The question here is at which biaxial strain in the (001) plane the volume per atom of LuAl3 (Cu3Au type) reaches 17.71 Å³, to within 0.04 Å³. We answer it with PET-OMAD-S calculations in UPET. Any answer must be taken from the settings that can actually be run, which are -1, 0, +1 and +2 %.

The search begins with a run at 0 %, giving 17.94 Å³.

The value so far is too high. Since stretching a crystal usually gives it more volume, the next run moves to -1 %, which gives 17.71 Å³.

This meets the target of 17.71 Å³ within the tolerance, so no further runs are needed.